# Finding the strain along [11-20] under uniaxial stress that gives SrBi2O6 (P-31m) the wanted extinction coefficient at 193 nm

We look for the strain along [11-20] under uniaxial stress that brings the extinction coefficient at 193 nm of SrBi2O6 (P-31m) to 0.64, to within 0.01, calculating with r2SCAN in VASP 6.6.1. Calculations were possible only at 0, +1, +2 and +3 %.

We start at 0 %, which gives 0.59.

Because the starting setting was already at the edge of the range, a result that is too low leaves the search with only one direction to move in. Trying +2 % next gives 0.64.

Since the result now agrees with the target within the tolerance, no further runs are needed.